We searched for the strain along [010] under uniaxial stress at which the band gap of GeSe (Pnma) equals 0.792 eV to within 0.005 eV. All runs used LDA as implemented in FLEUR. The geometries come from an earlier relaxation with r2SCAN+rVV10. Calculations are available only at -1, -0.5, 0, +0.5 and +1 %.

The starting point was 0 %, which gave 0.762 eV.

The value was too low, but one run cannot show the direction. We therefore ran a second calculation at −1 % and obtained 0.711 eV.

Drawing a straight line through the last two results gives about +0.59 % for the target. The closest setting available, +0.5 %, gave 0.790 eV.

This lies within the tolerance of the target value. No further runs are needed.